Which strain along [001] under uniaxial stress gives Al2InSbAs2 (Imm2) a band gap of 0.901 eV, within 0.004 eV? Runs with r2SCAN+D3(BJ) in GPAW are carried out until this is settled. Before the present calculations, all structures were relaxed with r2SCAN. Each run must use one of the following settings: -3, -2, -1 and 0 %.

Starting at -3 %, the value comes out as 0.986 eV. An initial value above the target, obtained at the limit of the range, left settings on only one side to try. Next was -1 %: 0.936 eV.

The last two runs suggest, by a linear estimate, a setting of about +0.4 %. The closest one available is 0 %, and it yields 0.903 eV. The result falls within the tolerance, and the search stops after three runs.